The target is a Young's modulus of 63.88 GPa, with a tolerance of 2.00 GPa. There are 10 crystals that contain lead to choose from. We calculate them one at a time, with PET-OMAD-S in UPET 0.3.1. We already know the volume per atom for every candidate from earlier calculations. Here they are.

```
candidate           volume per atom (Å³)
Li2AgPb (F-43m)                     18.3
Si3Ge3PbC (P3m1)                    20.5
Ca4Li2PbBi (R-3m)                   27.8
CaPb3 (Cu3Au type)                  28.7
Mg3Pb3SeS5 (P3m1)                   21.9
BaPb (Cmcm)                         40.2
Pb2SeS (Fd-3m)                      27.1
SiGe2Pb (Pmn2_1)                    25.8
GePbBi2Te5 (P1)                     32.9
Ba3Ge2Pb7 (C2/m)                    31.2
```

We can use earlier results for crystals that contain lead. In these, a larger volume per atom usually comes with a lower Young's modulus. So the volume per atom helps us choose.

We start with SiGe2Pb. The calculation gives 68.96 GPa. The value lies above the target. The next candidate should have a larger volume per atom. Pb2SeS has 27.1 Å³, and it gives 63.21 GPa. This crystal fits. The search is over.